Sought: a crystal among 15 crystals that contain niobium with a density of 6.88 g/cm³, to within 0.40 g/cm³. Calculations use PBEsol in VASP, one candidate after another.

The known mean atomic masses of the candidates are listed below.

```json
[
  {"candidate": "NbSi2SnC2 (P3m1)", "mean atomic mass (u)": 49},
  {"candidate": "NbAlNiRu (P4mm)", "mean atomic mass (u)": 70},
  {"candidate": "ZrNbPd2Si4 (Pm)", "mean atomic mass (u)": 64},
  {"candidate": "ZrHf2NbO8 (P-42m)", "mean atomic mass (u)": 56},
  {"candidate": "Nb2MoSi5Ge (Cm)", "mean atomic mass (u)": 55},
  {"candidate": "Nb2ZnCdSe7 (C2)", "mean atomic mass (u)": 83},
  {"candidate": "TaNbAl10 (R-3)", "mean atomic mass (u)": 45},
  {"candidate": "Nb7Pt6 (R-3m)", "mean atomic mass (u)": 140},
  {"candidate": "TaNbRe2 (C2/m)", "mean atomic mass (u)": 162},
  {"candidate": "NbRuW2O8 (Cmmm)", "mean atomic mass (u)": 57},
  {"candidate": "LaYTaNbO8 (P2)", "mean atomic mass (u)": 52},
  {"candidate": "Nb4FeS8 (F-43m)", "mean atomic mass (u)": 53},
  {"candidate": "Ta4NbN5 (P-6m2)", "mean atomic mass (u)": 89},
  {"candidate": "TaNbNi2 (P4/mmm)", "mean atomic mass (u)": 98},
  {"candidate": "TaNbMo6 (P4/mmm)", "mean atomic mass (u)": 106}
]
```

The choice rests on earlier results for crystals that contain niobium, in which a higher mean atomic mass mostly comes with a higher density. Nb4FeS8 comes first. Its density is 4.72 g/cm³. Since the value is too low, NbAlNiRu follows, with its higher mean atomic mass of 70 u. The result is 8.46 g/cm³. By a straight line through the last two results, the target lies at a mean atomic mass of roughly 63 u. Next is ZrNbPd2Si4 (64 u), with a result of 6.83 g/cm³. Its result matches the target of 6.88 g/cm³ within the tolerance, and the search stops after three runs.